For Ge4SeS7 (P3m1), the biaxial strain in the (0001) plane is varied until the density comes within 0.01 g/cm³ of 4.12 g/cm³, with each setting calculated in Quantum ESPRESSO 7.5 at the PBE+D3(BJ) level. Only the settings 0, +1, +2 and +3 % are available for runs.

The search is started at 0 %, where 4.16 g/cm³ is found. The value obtained so far is too high. Since stretching a crystal usually lowers its density, the next run is made with +2 %, which gives 4.09 g/cm³.

A linear estimate places the target at about +1.1 %. Since +1 % is the nearest setting available, the next run is made there, with a result of 4.13 g/cm³. With this result inside the tolerance, the search is complete after three runs.